This search looks for the biaxial strain in its plane at which GeP (single layer) has a film height of 4.87 Å, within 0.01 Å. Each run uses PET-OMat-S in UPET. Runs are available only at -2.4, -1.2, 0, +1.2 and +2.4 %.

The first run, at 0 %, gives 4.95 Å. This lies above the target. A single run cannot show the trend, so the next run is at +1.2 %. The result is 4.91 Å.

From a straight line through the last two runs, the target lies at about +2.4 %. At +2.4 %, the nearest setting, the result is 4.87 Å. The target of 4.87 Å is reached within the tolerance. The search ends here after three runs.